Among 10 crystals that contain germanium, one is sought whose minimum direct gap equals 0.658 eV within 0.100 eV. Each candidate is calculated in turn with PBE in GPAW 26.7.0. The table below lists the mean nearest-neighbour distance of each candidate, taken from earlier calculations.

```
candidate   structure  mean nearest-neighbour distance (Å)
Si6GeSn            Cm                                 2.42
HfTiGe2O8       I-4m2                                 1.83
CsRbGe2Br6     P4/mmm                                 3.02
Ga4GeS8          C2/m                                 2.33
Ge2SnTe3        P-3m1                                 3.04
GeTe        rock salt                                 3.00
SiGeSn2O8          Pm                                 1.92
Zr2SiGeO8         I-4                                 1.81
HfGeO4          I-4m2                                 1.95
Ge3Sn2Te5        C2/m                                 3.02
```

Earlier results for crystals that contain germanium indicate that the mean nearest-neighbour distance and the minimum direct gap mostly move in opposite directions. Candidates with a larger mean nearest-neighbour distance are therefore expected to have a smaller minimum direct gap. For the first candidate, GeTe, the calculated minimum direct gap is 0.353 eV. Because the last result is too low, the search moves to a crystal with a smaller mean nearest-neighbour distance, namely Si6GeSn (2.42 Å). The result is 0.639 eV. That result is within the tolerance, so this is the crystal that was sought.